Memo: biaxial strain in the (001) plane needed to reach a target band gap for LiBr (rock salt)

The task is to locate the biaxial strain in the (001) plane at which LiBr (rock salt) reaches a band gap of 5.84 eV, with a tolerance of 0.01 eV. Calculations were done with HSE06 in Quantum ESPRESSO. The crystal structures had been relaxed with PBE before these calculations. Runs are available only at -1, 0, +1 and +2 %.

Run 1 was made at 0 % and gave 5.99 eV. Too high. With only one point the direction is unclear, so +1 % was tried next, giving 5.91 eV.

Drawing a straight line through the last two results puts the target near +1.9 %. At +2 %, the nearest setting available, the result is 5.84 eV. That is within tolerance of the target, so the search stops here.